Picking a crystal by its electron affinity from films with (010) faces

I look among 15 films with (010) faces for one with an electron affinity of 2.79 eV, within 0.10 eV. Each candidate is calculated separately with HSE06@PBE in GPAW. The crystal structures come from an earlier relaxation with r2SCAN.

Before starting, I list the band gap of the candidates, which earlier calculations have already provided.

```
candidate         crystal structure              film  band gap (eV)
ZnCdHgTe3(010)                 Imm2             4.5 Å            2.3
CsGeBr2Cl(010)                   Cm            12.0 Å            3.5
Al5SbAs3P(010)                   Cm             6.1 Å            0.9
Na3PN2O6(010)                  Imm2            10.5 Å            4.2
MgCdHgTe3(010)                 Imm2             6.9 Å            2.0
MgZn2O3(010)                   Imm2            19.4 Å            3.3
Al4GaSb4As(010)                  Cm             6.5 Å            0.7
Mg3ZnCd2Te6(010)                 Cm             6.8 Å            2.6
CaF2(010)                    Pmc2_1             4.2 Å            8.4
GeSnO4(010)                    Cmmm            10.0 Å            2.5
Ag2S(010)                      Cmcm             3.5 Å            3.4
Al2PN(010)                       Cm            15.6 Å            3.2
ZnWO4(010)                     P2/c            11.4 Å            4.9
Si4GeSn(010)                   Imm2  12.0 Å, H-capped            1.0
Al4CO4(010)                  Cmc2_1             8.6 Å            2.2
```

For films with (010) faces, a larger band gap has mostly gone with a smaller electron affinity in earlier results, and this guides my choice. For Si4GeSn(010), the first candidate, I get an electron affinity of 3.36 eV. I need a lower value, so I go to a crystal with a larger band gap. For MgCdHgTe3(010), with 2.0 eV, I get 3.63 eV. With MgCdHgTe3(010) I am further from the target than before, against the rule of thumb. Band gap is not all that matters here, and I keep searching. Since the value is too high, I move to CsGeBr2Cl(010), whose band gap is larger at 3.5 eV. The result is 2.80 eV. This is the crystal I was after, which ends the search.